# Finding the biaxial strain in the (0001) plane that gives CaLiGaAs2 (P3m1) a chosen minimum optical phonon frequency

At what biaxial strain in the (0001) plane does the minimum optical phonon frequency of CaLiGaAs2 (P3m1) reach 70.7 cm⁻¹, to within 6.0 cm⁻¹? We answer this with calculations using PBE in CP2K. The choice is restricted to -3.6, -2.4, -1.2 and 0 %, since these are the only settings at which a run can be made.

The search opens with a run at −3.6 %, which gives 57.2 cm⁻¹.
Starting at an end of the range gave a value that was too low. That leaves a single direction to search in, and the next choice is −2.4 %. It yields 58.3 cm⁻¹.
Right direction, not far enough. At −1.2 %, one step further, the result is 90.2 cm⁻¹.
No available setting meets the tolerance. The neighbours −2.4 % and −1.2 % bracket 70.7 cm⁻¹, yet both miss it by too much. The best we can offer is −2.4 %, which gives 58.3 cm⁻¹. Interpolating linearly between them puts the target at roughly −1.9 %.